This search asks which of 11 crystals of space group Fm-3m reaches a band gap of 1.508 eV, with a tolerance of 0.060 eV. The calculations use PBE in Elk 10.4.9 and treat the candidates one by one. The structures used here were not relaxed with the same method but had been relaxed beforehand with PBEsol. The following table lists the candidates together with their mean atomic mass, which is already known.

```
candidate  mean atomic mass (u)
Li3Sb                     35.65
Li3P                      12.95
Pt7Sb                    185.92
In3Ge                    104.27
Li3Bi                     57.45
Ca6Sb2AsN                 57.29
Cs2SnI6                  127.33
TaNi3                     89.26
HfTiPb2O6                 73.68
Ti3W                      81.86
Li3As                     23.94
```

A helpful pattern comes from earlier results for crystals of space group Fm-3m: when the mean atomic mass is higher, the band gap is mostly smaller. We use this to decide where to look.

We begin with Pt7Sb, whose band gap comes out as 0.000 eV. That falls short of the target, so we move to a lower mean atomic mass and calculate TaNi3 (89.26 u). The result is 0.000 eV. This is too low, so we next try a crystal with a lower mean atomic mass: Li3P, whose mean atomic mass is 12.95 u. It gives 1.528 eV. That is close enough to 1.508 eV, which makes this crystal the one we wanted. We needed three runs to find it.